Objective: find the pressure at which the mean nearest-neighbour distance of CuSn3O4 (P4mm) reaches 2.1120 Å, within 0.0010 Å. Method: rev-vdW-DF2 calculations in VASP. The set of permitted settings is 0, 1.5, 3 and 6 GPa. Runs outside this set are not possible.

The first run, at 0 GPa, gives 2.1356 Å. Pressure usually brings the atoms closer together. With the value too high, this points to 1.5 GPa as the next setting. Result: 2.1291 Å. Drawing a straight line through the last two points puts the target near 5.4 GPa. The run at 6 GPa, the closest available setting, gives 2.1123 Å. This is within tolerance of the target, and the search ends.